The aim is to find, among 11 crystals of space group P-4m2, one whose minimum optical phonon frequency equals 64.13 cm⁻¹ within 4.00 cm⁻¹. Candidates are calculated one at a time with PET-OMat-S, using UPET.

The following table lists the bulk modulus of the candidates, taken from earlier calculations.

| candidate | bulk modulus (GPa) |
|---|---|
| MgHgS2 | 52.27 |
| FeNi3Pd3Pt | 178.47 |
| Co3Ni3Cu2 | 184.84 |
| KNbCuN2 | 54.67 |
| Co4Ni3Cu | 179.72 |
| CdHgS2 | 51.08 |
| Hf4Ti2SiGeO16 | 203.20 |
| CdCuS2 | 64.52 |
| TiV3Mn8 | 200.52 |
| Zn3CdO4 | 117.73 |
| Cd2TeS | 42.83 |

For crystals of space group P-4m2, earlier results indicate that the minimum optical phonon frequency is mostly higher where the bulk modulus is higher. This trend guides the search. The first candidate is MgHgS2, with a calculated minimum optical phonon frequency of 54.02 cm⁻¹. The value is too low. We therefore turn to CdCuS2, whose bulk modulus is higher at 64.52 GPa, and obtain 70.27 cm⁻¹. Linear estimation from the last two results points to a bulk modulus of about 59.89 GPa. We take KNbCuN2, whose bulk modulus of 54.67 GPa is the closest available, and obtain 64.94 cm⁻¹. This matches the target of 64.13 cm⁻¹, so the search ends with this crystal.